To find the biaxial strain in the (001) plane at which TiNbSiGe (Pmm2) had a density of 6.56 g/cm³, within 0.01 g/cm³, a series of PBEsol calculations was run in VASP 6.6.1. Runs could be performed only at -2, -1, 0, +1 and +2 %.

A first run was made at 0 % and gave 6.48 g/cm³. The value so far was too low. Since stretching a crystal usually lowers its density, the next run used −1 %, which gave 6.55 g/cm³. This met the target within the tolerance, which concluded the search.